At which biaxial strain in the (110) plane does the maximum zone-centre phonon frequency without LO shift of Rb2CaH4 (I4/mmm) come to 1209 cm⁻¹, within 2 cm⁻¹? This is answered with calculations using r2SCAN in VASP 6.6.1. The choice is limited to -3, -2, -1 and 0 %, because runs were possible only at these settings.

The first run, at 0 %, gives 1172 cm⁻¹. With the first run at the limit of the range and its value too low, only the settings on the far side were left to try. −1 % came next and gave 1186 cm⁻¹. From a straight line through the last two runs, the target should be reached near −2.6 %. The run at −3 %, the nearest available setting, gives 1209 cm⁻¹. The difference from the target is within the tolerance, and the search was complete after three runs.